The question: which of 12 crystals that contain indium has an effective electron mass of 0.635 mₑ, within 0.020 mₑ? The effective electron mass is calculated with LAK in VASP, for one candidate at a time. Structural relaxation was done first, with PBE, not with the method used for the values here. Earlier calculations give the minimum direct gap of each candidate. They are listed below.

```
candidate    structure  minimum direct gap (eV)
Ga4InAs5           R3m                     0.55
Al2Ga2InAs5         Cm                     1.38
Al3InO6             Cm                     3.47
Sc2Ga2InN5        R-3m                     2.14
CaIn2Se4         I-42m                     1.75
ScInCu2O4         P2/m                     1.74
AlIn5P6          P-4m2                     1.73
Sc3InO6             Cm                     4.38
CaIn2AsP        P6_3mc                     1.02
InCu2BiO4         P2/m                     1.98
Y2Sc2InN5          R3m                     1.83
Ga3InO6             Cm                     2.20
```

Earlier work on crystals that contain indium helps here. In those crystals, the effective electron mass mostly rises as the minimum direct gap rises. So we pick candidates accordingly. Start with AlIn5P6. The calculated effective electron mass is 0.131 mₑ. The result is below the target. We move to Sc3InO6, with a larger minimum direct gap of 4.38 eV. Its result is 0.634 mₑ. This is the crystal we were looking for.